**Notes on biaxial strain in the (001) plane and the target in-plane stress of Ga2SbAs (P-4m2)**

Question: at which biaxial strain in the (001) plane does the in-plane stress of Ga2SbAs (P-4m2) reach 1.945 GPa, within 0.200 GPa? Calculations with PBEsol in GPAW are used to find out. Runs can be done only at -2.4, -1.2, +1.2 and +2.4 %.

At -1.2 % the result is -1.211 GPa. More stretching needs more tensile stress. With the value too low, that points to +2.4 % as the next setting. Result: 2.056 GPa. This meets the target of 1.945 GPa. Search ends. Exactly 1.945 GPa lies at about +2.28 % by interpolation between runs.